**The strain along [110] under uniaxial stress at which ZrNbPb2O6 (P4/mmm) reaches the wanted volume per atom**

To find the strain along [110] under uniaxial stress at which ZrNbPb2O6 (P4/mmm) has a volume per atom of 13.651 Å³ (within 0.008 Å³), I did a series of PBEsol runs with Quantum ESPRESSO. We can run at -1.5, 0, +1.5 and +3 %, but not at anything in between or beyond those.

I started at 0 %, which gave 13.704 Å³. Because stretching a crystal usually gives it more volume, a value that is too high tells you which side of the range to search. I therefore went to −1.5 % and got 13.648 Å³. That falls within the tolerance, so no further runs were needed. Interpolating between the runs, exactly 13.651 Å³ would be reached at about −1.42 %.